Which of 12 crystals that contain magnesium has an effective electron mass of 0.29 mₑ, within 0.01 mₑ? We calculated the effective electron mass for one candidate at a time with PBEsol in the unnamed code. The minimum direct gap of each candidate is already known from earlier calculations:

```
candidate,structure,minimum direct gap (eV)
Mg3ZnGe2O8,R-3m,2.347
MgSnO3,R-3,2.943
Mg6ZnO7,R-3m,3.478
MgZnSn2O6,R3,2.077
Mg5ZnO6,Cm,2.884
Mg2AlAuTe4,I-42m,1.145
MgCu2SiS4,I-42m,1.643
Mg2Zn5Te6S,R3m,0.717
MgZn4O5,I-4m2,1.010
Mg4BeSe5,I-4,2.648
Mg5Se2S3,R3m,2.639
Mg4TeS3,Pm,2.035
```

Earlier results for crystals that contain magnesium suggest that the effective electron mass is mostly larger where the minimum direct gap is larger, and the search uses this as a guide. Starting with MgZn4O5, we obtain 0.18 mₑ. Since the value falls short, we chose MgZnSn2O6, with a larger minimum direct gap of 2.077 eV, and obtained 0.24 mₑ. The last two results, taken on a straight line, point to a minimum direct gap near 2.966 eV. Next is MgSnO3, closest at 2.943 eV. It gives 0.29 mₑ. This is the crystal sought, so the search ends here.